**A worked search: ionisation energy across films that contain indium**

We have 12 films that contain indium and want one whose ionisation energy is 4.555 eV, give or take 0.030 eV. The ionisation energy is calculated with GPAW at the PBE level, one crystal at a time. Earlier calculations give the band gap for every candidate, as shown here.

| candidate | crystal structure | film | band gap (eV) |
|---|---|---|---|
| AlIn4P5(100) | Imm2 | 6.2 Å | 0.8 |
| In3As2P(11-20) | P3m1 | 4.3 Å | 1.6 |
| In2BAs3(11-20) | P3m1 | 6.1 Å | 0.3 |
| In2PN(11-20) | P3m1 | 7.8 Å | 0.6 |
| ScInO3(11-20) | R3c | 8.2 Å | 1.9 |
| Ga2In3As5(010) | Cm | 8.5 Å | 0.9 |
| La2ScInO6(010) | P2_1/c | 8.6 Å | 2.6 |
| AlGaInAs3(010) | Imm2 | 10.4 Å | 0.8 |
| In3SbAsP(100) | Imm2 | 11.1 Å | 0.4 |
| In2CS(11-20) | R3m | 11.5 Å | 0.3 |
| InAs(001) | Pa-3 | 11.3 Å | 0.3 |
| KInTe2(101) | I4/mcm | 8.5 Å | 1.4 |

Among films that contain indium, a larger band gap has mostly gone with a higher ionisation energy in earlier results, and this helps us decide what to try next.

1. The search starts with AlGaInAs3(010), for which we obtain 4.966 eV.
2. Too high. Following the rule of thumb, we move to a smaller band gap and try In2BAs3(11-20) (0.3 eV), which gives 4.557 eV.

This is close enough, so this crystal is our answer after two runs.